**Selection of crystals of three elements by effective electron mass**

The question was which of 13 crystals of three elements had an effective electron mass of 0.591 mₑ, within 0.020 mₑ. The effective electron mass was calculated for one candidate at a time with PBE in Quantum ESPRESSO.

Below, each candidate is listed with its band gap, taken from earlier calculations.

```
candidate	structure	band gap (eV)
BaSrCl4	P4/mmm	5.1
Al3BiO6	R3	2.7
Na7AgO4	R-3m	0.9
InB2P3	R3	0.5
MgGeO3	I4/mcm	2.2
LiTaO3	C2/c	4.3
Al3InP4	R3m	1.2
Pb2SO5	C2/m	3.2
KTlI2	P-3m1	3.0
Mg3HgS4	P3m1	1.2
ScInN2	C2/c	1.6
Rb4SeS	P4/mmm	1.8
La3LuO6	R-3	3.9
```

The search was guided by a trend seen earlier for crystals of three elements: where the band gap was larger, the effective electron mass was mostly larger as well. The search began with Mg3HgS4, which gave 0.202 mₑ. The value lay below the target, so Rb4SeS, with a larger band gap (1.8 eV), followed. It gave 0.329 mₑ. Drawing a straight line through the previous two results pointed to a band gap of about 3.0 eV. Among those left, KTlI2 (3.0 eV) was closest. Its result was 0.381 mₑ. The result was too low, so a crystal with a larger band gap was taken next: Pb2SO5, whose band gap is 3.2 eV. It gave 0.594 mₑ. As this crystal met the target of 0.591 mₑ, it was taken as the result of the search.